This search goes through 9 crystals that contain selenium to find a Young's modulus of 57 GPa, within 1 GPa. We calculate the Young's modulus with MACE-MPA-0+D3(BJ) in MACE 0.3.16 for one crystal at a time. For each candidate, the volume per atom is already known from earlier calculations:

```json
[
  {"candidate": "AlInSe2", "structure": "Cm", "volume per atom (Å³)": 27.6},
  {"candidate": "ZrHf2Se5S", "structure": "P3m1", "volume per atom (Å³)": 23.8},
  {"candidate": "Hf3Se5S", "structure": "P31m", "volume per atom (Å³)": 23.4},
  {"candidate": "ZnSe", "structure": "wurtzite", "volume per atom (Å³)": 22.9},
  {"candidate": "Sb2Se2S", "structure": "Pnma", "volume per atom (Å³)": 26.5},
  {"candidate": "CdHgSeS", "structure": "R3m", "volume per atom (Å³)": 27.5},
  {"candidate": "Hg5Te3Se2", "structure": "Cm", "volume per atom (Å³)": 33.1},
  {"candidate": "Al4Ga2In2Te3Se5", "structure": "Pm", "volume per atom (Å³)": 28.0},
  {"candidate": "In2TeSe", "structure": "P3m1", "volume per atom (Å³)": 32.5}
]
```

To choose among the candidates, the search uses what earlier results show for crystals that contain selenium, namely that a larger volume per atom mostly comes with a lower Young's modulus. We begin with Al4Ga2In2Te3Se5 and obtain 37 GPa. The value falls short, so the search moves to a smaller volume per atom. Hf3Se5S, at 23.4 Å³, returns 66 GPa. A linear estimate from the last two results points to a volume per atom near 24.8 Å³. The closest remaining candidate is ZrHf2Se5S (23.8 Å³), which yields 57 GPa. That matches the target of 57 GPa, and the search stops after three runs.